**Finding the biaxial strain in the (001) plane at which Ga2In4As3P3 (Cm) reaches a target minimum direct gap**

Which biaxial strain in the (001) plane gives Ga2In4As3P3 (Cm) a minimum direct gap of 0.261 eV? We accept results within 0.001 eV. The calculations use VASP 6.6.1 with PBEsol. The choice is limited to -1.5, -1, -0.5 and 0 %. A run at a setting in between is not possible.

Our first calculation is at 0 %. It yields 0.173 eV. We started at an extreme setting. The value there is too low. This leaves settings on one side only. Next comes -1 %, with a result of 0.259 eV. We moved the right way but not far enough. At -1.5 % we get 0.261 eV. This meets the target. The search is over after three runs.